The aim was to find the biaxial strain in the (001) plane at which the in-plane stress of YSc2In2N5 (Imm2) came to -4.4 GPa, within 0.8 GPa. The runs used LDA in the unnamed plane-wave code. Only a fixed set of settings was available for the simulations: -2, -1, +1 and +2 %.

Starting at +1 %, the calculation returned 4.1 GPa. With the current value too high, the search drew on a basic fact: more stretching needs more tensile stress. Following it, the next run was made at -2 % and gave -8.8 GPa. The last two runs, joined by a straight line, pointed to roughly -1.0 %. At -1 %, the closest setting on offer, the result was -4.3 GPa. At -1 %, with -4.3 GPa, the target of -4.4 GPa was met. The search took three runs.

The following table gathers the runs described so far, from first to last.

```
strain (%)  in-plane stress (GPa)
1                             4.1
-2                           -8.8
-1                           -4.3
```